Finding the pressure at which BaSrTi2O6 (P4/mmm) reaches a given minimum direct gap

The task is to find the pressure for which the minimum direct gap of BaSrTi2O6 (P4/mmm) equals 2.375 eV, allowing 0.008 eV. Runs are done with r2SCAN in VASP. Geometries: taken from a prior relaxation with PBE. Calculations are limited to the settings 0, 3, 6 and 12 GPa.

At 3 GPa the result is 2.425 eV. That is above the target. With only one point the direction is unclear, so a second run at 6 GPa, giving 2.471 eV.

Drawing a straight line through the last two points puts the target near −0.3 GPa. The closest setting on offer is 0 GPa. Result: 2.375 eV. This is close enough to 2.375 eV, so the search ends here, after three runs.